Calculations with r2SCAN in VASP are used to find the share of In replaced by Mg at which the lattice parameter a of CaIn2Si2 (P4mm) comes to 4.355 Å, within 0.004 Å. The available runs cover 0, 8.33, 12.5 and 25 % and nothing in between.

Starting from 25 %, the calculation gives 4.310 Å. The search began at one boundary of the settings, where the value proved too low. Moving to the only side left, it tries 8.33 % and finds 4.354 Å. This result falls inside the tolerance, and the search stops here.